The density of ZnCu2GeSe4 (I-42m) should come to 5.543 g/cm³ (tolerance 0.005 g/cm³). The biaxial strain in the (001) plane is varied, and each setting is calculated with PBEsol in Quantum ESPRESSO. Calculations are limited to 0, +1, +2 and +3 %.

Starting at 0 %, the calculation gives 5.643 g/cm³. Current value too high. As stretching a crystal usually lowers its density, +2 % is the setting to try now. It gives 5.575 g/cm³. The last two runs, joined by a straight line, put the target near +2.9 %. Next is +3 %, the nearest available, with 5.545 g/cm³. Close enough to 5.543 g/cm³. Stopped after three runs.